Finding the pressure at which Sn (I4_1/amd) reaches a given lattice parameter a

Aim: find the pressure at which Sn (I4_1/amd) has a lattice parameter a of 5.8476 Å (tolerance 0.0050 Å). Method: MACE-MPA-0, run in MACE 0.3.16. Possible settings for the runs: 0, 1, 2 and 3 GPa only.

Run 1, at 0 GPa, gives 5.9572 Å. 1 GPa next, because the value is too high and pressure usually shortens the lattice parameters. Result: 5.9166 Å. A straight line through the last two runs reaches the target at about 2.7 GPa. Nearest available setting is 3 GPa, which gives 5.8475 Å. This is close enough to 5.8476 Å, so the search ends here, after three runs.